### Finding the pressure that gives CaF2 (fluorite) a chosen minimum direct gap

Which pressure gives CaF2 (fluorite) a minimum direct gap of 7.72 eV, within 0.02 eV? To find out, we calculate the minimum direct gap with PBEsol in SIESTA 5.4.2 at several settings. Only the settings 0, 2, 4 and 8 GPa are open to calculation, and no values in between can be tried.

Our first calculation is made at 0 GPa. It gives 7.45 eV.

Starting at an end of the range gave a value that was too low. That leaves a single direction to search in, and the next choice is 4 GPa. It yields 7.72 eV.

The search is finished, since this value is close enough to 7.72 eV. It took two runs.